The aim is to find the thickness of a film with (11-20) faces at which TaNbCN (P3m1) has a mean nearest-neighbour distance of 2.108 Å, to within 0.002 Å. The runs use PBE in VASP. Only a fixed set of settings can be run here: 4.5, 6, 7.5 and 9 Å.

Run one is at 9 Å and yields 2.148 Å. We started at the end of the range, and the result came out too high. That leaves settings on one side only. Next is 7.5 Å, which gives 2.140 Å. The direction is right but the step was too short. Going further, to 4.5 Å, gives 2.107 Å. That meets the target. At 4.5 Å, the value is 2.107 Å, and the search took three runs.